Identification of a crystal of prescribed density among crystals that contain copper

To find which of 14 crystals that contain copper has a density of 5.25 g/cm³ within 0.30 g/cm³, calculations with PBE in CP2K were carried out candidate by candidate.

The following table gives the known mean atomic mass of every candidate.

| candidate | structure | mean atomic mass (u) |
|---|---|---|
| CuWO3 | cubic perovskite | 59 |
| CuRu | R-3m | 82 |
| Al4CuIr | I422 | 61 |
| CuAg2Br2Cl | P3m1 | 79 |
| AlCu | P4/mmm | 45 |
| InCuSn2 | P-6m2 | 104 |
| CuAgH2O2 | P-4m2 | 34 |
| ScZn2CuS4 | I-42m | 46 |
| MgCuF3 | P2/m | 29 |
| AlCuIr | half-Heusler | 94 |
| MnAlCoCu | P4mm | 51 |
| AlCuAg | Pmmm | 66 |
| AlCuPbAs2 | Pmmm | 90 |
| CuInS2 | I-42d | 61 |

The selection was guided by earlier results for crystals that contain copper, in which a higher mean atomic mass is mostly accompanied by a higher density.

The first candidate is AlCuAg, whose density was calculated as 5.95 g/cm³.

As the value exceeded the target, CuWO3, whose mean atomic mass is lower at 59 u, was calculated next and gave 8.41 g/cm³.

Against the rule of thumb, CuWO3 led away from the target. The mean atomic mass is thus not the sole factor, and further candidates were considered. A crystal with a lower mean atomic mass was needed after this high value, and MgCuF3, at 29 u, was calculated, giving 3.51 g/cm³.

A straight line through the last two results indicates a mean atomic mass near 40 u. Among those left, AlCu (45 u) is nearest and gave 5.58 g/cm³.

A crystal with a lower mean atomic mass was needed after this high value, and CuAgH2O2, at 34 u, was calculated, giving 5.41 g/cm³.

The result matches the target of 5.25 g/cm³, and the search among the crystals was ended.